The aim is to find the pressure at which the volume per atom of Ta2Si (I4/mcm) reaches 15.059 Å³, within 0.050 Å³. This is determined with PBEsol calculations in the unnamed code. Runs are available at 0, 4, 8, 12 and 16 GPa and at no intermediate or further settings.

The first run, at 0 GPa, gives 15.816 Å³. It is known that pressure lowers the volume per atom. With the current value too high, this points to 8 GPa as the next setting. The run gave 15.304 Å³. From the last two runs, a linear estimate gives roughly 11.8 GPa. The next run is therefore at 12 GPa, the nearest possible setting, and gives 15.077 Å³. This is within the tolerance, so the search ends after three runs.